Identifying, among films that contain zinc, a crystal with a given band gap

To find which of 12 films that contain zinc reaches a band gap of 1.342 eV to within 0.100 eV, candidates were calculated in turn using PBE as implemented in Quantum ESPRESSO. For each candidate, the mean nearest-neighbour distance had already been calculated. These values are as follows.

| candidate | crystal structure | film | mean nearest-neighbour distance (Å) |
|---|---|---|---|
| Ca4ZnO5(110) | I4/m | 5.3 Å | 2.148 |
| MgZn4CdO6(010) | Cm | 5.0 Å | 1.930 |
| ZnCo(10-10) | P6/mmm | 7.1 Å | 2.448 |
| ZnO(110) | zinc blende | 4.9 Å | 1.911 |
| CaZnCd(010) | Ima2 | 4.0 Å | 2.815 |
| ZnS(11-20) | R3m | 5.8 Å | 2.294 |
| Zn3CuAg(11-20) | P3m1 | 6.4 Å | 2.543 |
| SrZnPdSi2(100) | I-4m2 | 6.4 Å | 2.585 |
| ZnCd2Te3(11-20) | P3m1 | 9.2 Å | 2.732 |
| Zn5TeS4(100) | I-4m2 | 7.9 Å | 2.340 |
| MgZnF4(100) | Cmmm | 13.4 Å | 1.998 |
| MgZnCdTe3(11-20) | P3m1 | 4.5 Å | 2.681 |

Earlier results for films that contain zinc show that those with a larger mean nearest-neighbour distance mostly have a smaller band gap, and this trend guided the choice.

1. For CaZnCd(010), the first crystal calculated, the band gap is 0.000 eV.
2. Since the value falls short of the target, the next candidate is Zn3CuAg(11-20), whose mean nearest-neighbour distance is smaller at 2.543 Å. Its result is 0.000 eV.
3. Too low a value calls for a smaller mean nearest-neighbour distance, so Ca4ZnO5(110), with 2.148 Å, follows and gives 1.743 eV.
4. The straight line connecting the two most recent results reaches the target at a mean nearest-neighbour distance of about 2.239 Å, so ZnS(11-20), with 2.294 Å, is calculated next. It gives 2.592 eV.
5. With ZnS(11-20), the result moved away from the target despite the rule of thumb, a sign that the mean nearest-neighbour distance does not account for everything. As the value is above the target, ZnCo(10-10) is chosen next for its larger mean nearest-neighbour distance of 2.448 Å, and it gives 0.000 eV.
6. According to a linear estimate, the target corresponds to a mean nearest-neighbour distance of about 2.368 Å. The candidate closest to this among those left is Zn5TeS4(100) (2.340 Å), with a result of 1.372 eV.

This crystal is therefore the one that was sought, and the search ended there.